Finding a crystal with a chosen minimum direct gap among crystals that contain indium

Problem: among 15 crystals that contain indium, find one with a minimum direct gap within 0.07 eV of 0.42 eV. Method: LDA, in Quantum ESPRESSO, calculating one candidate after another. The mean atomic mass is already known for every candidate, as listed below.

| candidate | structure | mean atomic mass (u) |
|---|---|---|
| AlGaIn6N8 | P3m1 | 56 |
| AlGa2InAs4 | Cm | 73 |
| Y2InN3 | P-3m1 | 56 |
| Sc4InN5 | R-3m | 36 |
| Sc3GaIn2N6 | C2/m | 43 |
| InHO2 | Pmn2_1 | 37 |
| ScIn3N4 | Cm | 56 |
| Al2In3AsP4 | R3m | 60 |
| Ga2InN3 | P-3m1 | 49 |
| InF3 | ReO3 type | 43 |
| Al4InBN6 | P3m1 | 26 |
| GaInCu2O4 | P2/m | 47 |
| GaIn3P4 | P-43m | 67 |
| In2Te3 | Cc | 122 |
| AlGaInN3 | P2_1 | 42 |

Earlier calculations on crystals that contain indium show that the minimum direct gap mostly decreases as the mean atomic mass increases. This rule, which we apply only to crystals that contain indium, guides the choice.

1. A calculation for InHO2 comes first and yields 2.18 eV.
2. Since the value is too high, we look for a higher mean atomic mass. AlGa2InAs4, at 73 u, gives 0.36 eV.

Since this crystal meets the target, the search is finished after two runs.